There are 8 crystals of space group Pmn2_1 that contain sulfur. We need one with a formation energy of -0.301 eV/atom within 0.050 eV/atom. Each candidate is run separately with PBE in the unnamed plane-wave code. From earlier calculations, the mean nearest-neighbour distance of every candidate is known. It is listed below.

\begin{tabular}{lr}
\hline
candidate & mean nearest-neighbour distance (Å) \\
\hline
FeTeS & 2.37 \\
CdSO4 & 1.62 \\
CaSO4 & 1.63 \\
PbSO4 & 1.66 \\
AlCuS2 & 2.24 \\
CuAgAs2S2 & 2.33 \\
Li2MgSiS4 & 2.25 \\
CuInS2 & 2.37 \\
\hline
\end{tabular}

Earlier results on crystals of space group Pmn2_1 that contain sulfur are used here. In that group, the formation energy is mostly higher where the mean nearest-neighbour distance is larger.

Run 1 is CaSO4. The formation energy comes out at -2.162 eV/atom.

Below target. Next candidate: FeTeS, whose mean nearest-neighbour distance is larger at 2.37 Å. Result: -0.268 eV/atom.

This is the crystal that was looked for. The search ends after two runs.